Searching among crystals of four elements for a given effective electron mass

We search 11 crystals of four elements for an effective electron mass of 0.29 mₑ, allowing a deviation of 0.06 mₑ. The calculations, one candidate at a time, use GLLB-SC in GPAW. Before these calculations, all structures were relaxed with a different method, rev-vdW-DF2. For every candidate the minimum direct gap is known from earlier calculations, and the table below summarises these values.

| candidate | minimum direct gap (eV) |
|---|---|
| GeBi2Sb2Se7 (P-3m1) | 0.43 |
| MoSiN2Cl4 (Amm2) | 3.24 |
| WMoTe2Se2 (Cm) | 1.36 |
| YGe2SbTe5 (P3m1) | 0.90 |
| GeBi3SbTe7 (P3m1) | 0.71 |
| MoSiH4N2 (Amm2) | 2.99 |
| GeBi3SbSe7 (P3m1) | 0.62 |
| GeSnSb4Te8 (C2/m) | 0.35 |
| SiSnTe2F2 (Pmn2_1) | 1.19 |
| GeBi3SbS7 (P3m1) | 1.17 |
| GeSnBi4Se8 (C2/m) | 0.70 |

Among crystals of four elements, earlier results show that the effective electron mass is mostly larger when the minimum direct gap is larger, which gives us a sensible order in which to test the candidates. Our first choice is GeBi2Sb2Se7. Its effective electron mass is 0.15 mₑ. Since we are below the target, the next candidate should have a larger minimum direct gap. We choose GeBi3SbSe7, whose minimum direct gap is 0.62 eV, and get 0.17 mₑ. Too low. A crystal with a larger minimum direct gap should bring us closer, so we try GeBi3SbTe7 with 0.71 eV, which gives 0.14 mₑ. The result for GeBi3SbTe7 moved away from the target, against the rule of thumb, so the minimum direct gap is not all that counts. We continue the search. Since we are below the target, the next candidate should have a larger minimum direct gap. We choose YGe2SbTe5, whose minimum direct gap is 0.90 eV, and get 0.29 mₑ. With this result the search is over, because this crystal is the one being sought.